The question was at which biaxial strain in the (11-20) plane the volume per atom of SiGe (P6_3mc) reached 20.8 Å³, within 0.1 Å³. We answered it with SCAN calculations in GPAW 26.7.0. We could run the calculations at -4.5, -3, -1.5 and 0 % and at no other settings.

First we tried 0 %. That gave 21.3 Å³.

The current value was too high. The next step followed from the fact that stretching a crystal usually gives it more volume. We chose -1.5 %. It gave 20.8 Å³. The target was 20.8 Å³, and this result fell within the tolerance. The search ended.